Finding the share of Na replaced by Li that gives NaCl (rock salt) the wanted density

The question was at which share of Na replaced by Li the density of NaCl (rock salt) reached 2.179 g/cm³, within 0.005 g/cm³. I answered it with calculations using optB88-vdW in VASP. The set of settings open to calculation was 0, 25, 50, 75 and 100 %, and nothing else.

My first run was at 50 %. It gave 2.142 g/cm³. The value was below the target, but a single run gave no direction, so I tried 25 % as well. That gave 2.178 g/cm³. Since that was close enough to 2.179 g/cm³, no further runs were needed.